The candidates are 11 crystals of space group Cm, and the target is a Young's modulus of 126 GPa, within 7 GPa. Calculations with SevenNet-0 in SevenNet 0.13.0 treat them one at a time.

For each candidate, the formation energy is known from earlier calculations and appears in the following table.

| candidate | formation energy (eV/atom) |
|---|---|
| AlGa4P4N | -0.36 |
| YSc4AlInN7 | -1.45 |
| Si6Ge3Sn2C | 0.21 |
| LaGdY10 | 0.00 |
| W2MoSi3Ge3 | -0.25 |
| TaW3Mo3 | -0.12 |
| Cd3Hg3Se2S4 | -0.39 |
| Al3Co2Ag | -0.28 |
| Hf3Nb3CrN7 | -1.26 |
| ZrTa5Si3C3 | -0.55 |
| Mg2SiGeO6 | -2.48 |

Among crystals of space group Cm, a higher formation energy mostly goes with a lower Young's modulus, according to earlier results. The search uses this trend to pick the next candidate. The first candidate is TaW3Mo3, with a Young's modulus of 111 GPa. The value is too low, which points to a lower formation energy. The next candidate, Al3Co2Ag at -0.28 eV/atom, gives 123 GPa. The search therefore ends here, with this crystal as the one sought.